Question: at which share of In replaced by Al does the formation energy of In2AsP (Pmn2_1) reach -0.46 eV/atom, within 0.02 eV/atom? We answer it with calculations using PBE in GPAW. The available settings are 0, 25, 50, 75 and 100 %. There are no runs at any other setting.

The first run is at 0 % and gives -0.25 eV/atom. Too high at an extreme setting means the search can only move one way. The next run uses 50 % and returns -0.39 eV/atom. A straight line through the last two runs reaches the target at about 75 %. The nearest available setting is 75 %, which gives -0.47 eV/atom. Inside the tolerance. The search finishes after three runs.